**Which biaxial strain in the (100) plane brings the volume per atom of Y2Bi2Te3Se3 (Cm) to its target value**

We have been determining, by calculation with r2SCAN+D3(BJ) in VASP, which biaxial strain in the (100) plane gives Y2Bi2Te3Se3 (Cm) a volume per atom of 31.044 Å³ to within 0.100 Å³. Our runs are restricted to -4.5, -3, -1.5 and 0 %, which means any answer must come from among these points.

The first run, at 0 %, gave 31.362 Å³. The value obtained so far was too high, and since stretching a crystal usually gives it more volume, the search moved to −3 %, which gave 30.160 Å³. The results at −3 % and 0 % lie on either side of the target, so we continued at −1.5 %, between them, obtaining 30.770 Å³. The settings −1.5 % and 0 % are neighbours, and the target of 31.044 Å³ lies between their results, yet both miss it by more than the tolerance allows. The closest result came from −1.5 %, at 30.770 Å³, and a linear interpolation suggests the target would be reached at about −0.8 %.